### Tuning the change in volume per atom of Hf2SN2 (P-3m1) by pressure

We determine the pressure at which the change in volume per atom of Hf2SN2 (P-3m1) reaches -6.1 %, within 0.2 %, using PET-OMAD-S calculations in UPET 0.3.1. Calculations are available only at 3, 6, 9 and 12 GPa.

Starting at 6 GPa, we obtain -3.2 %.
With the value too high and only one point available, the direction is unclear. A second run at 12 GPa gives -6.0 %.
This value falls within the tolerance, and no further runs are needed.